### Selecting crystals that contain zirconium by minimum direct gap

Which of 10 crystals that contain zirconium has a minimum direct gap of 4.1 eV, within 0.1 eV? The minimum direct gap is calculated with PBEsol in Quantum ESPRESSO, one candidate at a time. The candidates and their formation energies, as obtained in earlier calculations, are as follows.

| candidate | formation energy (eV/atom) |
|---|---|
| Zr2Si3C5 (R3m) | -0.0640 |
| BaZrO3 (I4/mcm) | -3.3944 |
| Zr3GeO8 (P-43m) | -3.1002 |
| ZrTiPd2Sn2 (P-4m2) | -0.7272 |
| ZrCoAs (half-Heusler) | -0.9333 |
| Zr2HfGeO8 (Pmm2) | -2.9441 |
| ZrTiPb2O6 (R3m) | -2.4731 |
| BaZrS3 (Pnma) | -1.9023 |
| ZrTiS4 (I-4) | -1.1351 |
| PbZrO3 (Pnma) | -2.5555 |

Among crystals that contain zirconium, a higher formation energy has mostly gone with a smaller minimum direct gap in earlier results, and the search uses this as a guide.

The search begins with Zr2Si3C5, which gives 1.1 eV. The result falls short of the target. Moving to a lower formation energy, we take Zr3GeO8 (-3.1002 eV/atom), which gives 4.1 eV. The search therefore ends: this is the crystal sought.